Which of 10 crystals of space group Cmcm has a density of states near the Fermi level of 0.711 states/eV per atom, within 0.010 states/eV per atom? To find out, I calculated the density of states near the Fermi level with WC in SIESTA for one candidate after another.

Here are the candidates with their mean nearest-neighbour distance, as found in earlier calculations:

| candidate | mean nearest-neighbour distance (Å) |
|---|---|
| CaSn | 3.075 |
| LaAu | 3.076 |
| CaCuSO | 2.163 |
| SrPb | 3.269 |
| MoB | 2.082 |
| CaSi | 2.748 |
| Re3B | 2.224 |
| SrBi | 3.397 |
| CaCuSeO | 2.208 |
| SrCuO2 | 2.041 |

For crystals of space group Cmcm, the earlier data suggest a pattern: the mean nearest-neighbour distance and the density of states near the Fermi level mostly rise together. So when I needed a higher density of states near the Fermi level, I looked at candidates with a larger mean nearest-neighbour distance. I calculated SrCuO2 first. The result was 0.170 states/eV per atom. The result was below the target, so the next run was SrPb, with its larger mean nearest-neighbour distance of 3.269 Å. It gave 0.415 states/eV per atom. The value lies below the target, so I went on to SrBi, whose mean nearest-neighbour distance is larger (3.397 Å). It gave 0.712 states/eV per atom. That matches the target of 0.711 states/eV per atom within the tolerance, which makes this crystal the one sought. The search took three runs.